Selecting among crystals with the zinc-blende structure by band gap

The goal is a band gap of 0.53 eV, within 0.07 eV, and the candidates are 10 crystals with the zinc-blende structure. Calculations with WC+SOC in Elk 10.4.9 are done for one candidate at a time. Structural relaxation was done in advance with PBEsol, and these calculations start from the relaxed structures. Below is a table of the candidates and their known mean atomic mass.

| candidate | mean atomic mass (u) |
|---|---|
| KBr | 60 |
| CdTe | 120 |
| GaP | 50 |
| InSb | 118 |
| GaAs | 72 |
| InAs | 95 |
| GaN | 42 |
| RhTe | 115 |
| InP | 73 |
| BeTe | 68 |

For crystals with the zinc-blende structure, earlier results indicate that the band gap is mostly smaller where the mean atomic mass is higher. The choice of candidates follows this trend.

1. First, GaN is calculated, giving 1.70 eV.
2. This is too high, so the next candidate has a higher mean atomic mass: BeTe, whose mean atomic mass is 68 u. It gives 1.54 eV.
3. Since the value is too high, the next choice is InP, with a higher mean atomic mass of 73 u. The result is 0.51 eV.

InP meets the target with 0.51 eV, after three runs.